# Share of Mg replaced by Zn as a means of setting the lattice parameter a of MgCN2 (R-3m)

At which share of Mg replaced by Zn does the lattice parameter a of MgCN2 (R-3m) attain 3.2890 Å, within a tolerance of 0.0003 Å? This question is addressed by PET-OMat-S calculations in UPET. In the present work, only the settings 0, 25, 50, 75 and 100 % were accessible to calculation.

An initial calculation at 50 % yields 3.2913 Å. The first value is above the target, and a single point cannot show the trend. A run at 25 % therefore follows, giving 3.2977 Å. Reversing direction after the unfavourable step, we perform a run at 75 %, which gives 3.2892 Å. The value thus meets the target of 3.2890 Å within the stated tolerance, and the search ends here after three runs.

For reference, the complete sequence of runs is given in the following table.

```
share replaced (%),a (Å)
50,3.2913
25,3.2977
75,3.2892
```